### Selection of a crystal with a target band gap from crystals of space group Cm that contain sulfur

Which of 15 crystals of space group Cm that contain sulfur has a band gap of 0.5 eV, within 0.1 eV? The candidates are calculated one by one with LDA in GPAW. The calculations were performed on structures relaxed beforehand with PBEsol.

Prior to the search, the mean atomic mass of each candidate is known. These values are given below.

```
candidate   mean atomic mass (u)
Mg4Te2SeS                     58
Sc2AlGaS6                     38
MnHgSeS                       92
Bi4Te3S3                     131
Hg4Se3S                      134
Hg2SeS                       128
Hg5PbSe4S2                   133
Hg4Te2SeS                    146
Nb2B2S7O                      37
MnZnS2                        46
CdHgS2                        94
Ge2TeS                        76
InSbTe2S                     105
MgZn2CdS4                     49
ScAlGaInS6                    45
```

In earlier results for crystals of space group Cm that contain sulfur, the mean atomic mass and the band gap mostly move in opposite directions: a higher mean atomic mass goes with a smaller band gap. This is used to select candidates.

A first calculation for Sc2AlGaS6 yields 1.1 eV.

This is too high, so a crystal with a higher mean atomic mass is taken next: Ge2TeS, whose mean atomic mass is 76 u. It gives 0.5 eV.

This crystal is therefore the one sought, and the search ends.